Search among crystals of space group C2/m for a crystal with a prescribed formation energy

The question addressed was which of 11 crystals of space group C2/m attains a formation energy of -0.989 eV/atom, within 0.060 eV/atom. The formation energy was calculated successively for single candidates, using PET-MAD-S 1.6+D3(BJ) with UPET 0.3.1. The table below gives the previously known mean atomic mass of each candidate.

| candidate | mean atomic mass (u) |
|---|---|
| Sr2NbInN4 | 54.9 |
| Li4AgF5 | 23.1 |
| HfPtSe4 | 114.9 |
| WMoS4 | 68.0 |
| Y2Sc5N7 | 35.8 |
| GeSnSe2S2 | 68.9 |
| Hf2TiS6 | 66.4 |
| CaMg3Cl8 | 33.0 |
| ZrHfS4 | 66.3 |
| MgZnCl4 | 38.6 |
| Y2ScAlN4 | 38.2 |

Earlier results for crystals of space group C2/m show that those with a higher mean atomic mass mostly have a higher formation energy. This is used to guide the choice of candidates. The first candidate was CaMg3Cl8, for which a formation energy of -2.348 eV/atom was obtained. The value falls short of the target. Accordingly, WMoS4, whose mean atomic mass is higher at 68.0 u, was calculated next and yielded -1.042 eV/atom. This crystal is therefore the one that was sought, and the search is ended.